The pressure is sought at which V2CdO6 (Fm-3m) has a density of 5.150 g/cm³, to within 0.020 g/cm³. The density is calculated with PBE using GPAW 26.7.0. Runs can be performed at 0, 5, 10, 15 and 20 GPa, and at no other setting.

A first calculation at 0 GPa gives 4.905 g/cm³.

It is known that pressure raises the density. As the value was too low, the search moved to 10 GPa, and the result was 5.142 g/cm³.

The deviation from the target is within the tolerance. The search therefore ends.